So for SiSe2 (C2), we're looking for the biaxial strain in the (001) plane where the in-plane stress comes out at 0.94 GPa, within 0.10 GPa. The runs are PBEsol, done in VASP. The choices are -2, -1, +1 and +2 %. Those are the only settings we can run.

The first run is at +1 %, and it gives 0.58 GPa. So far the value is too low. We know that more stretching needs more tensile stress. So the next setting is +2 %. It gives 1.14 GPa. So the search ends without a match. The target is 0.94 GPa. It sits between +1 % and +2 %. There is no setting between those two. The best we have is +2 %, which gives 1.14 GPa. A linear estimate puts the target at about +1.6 %.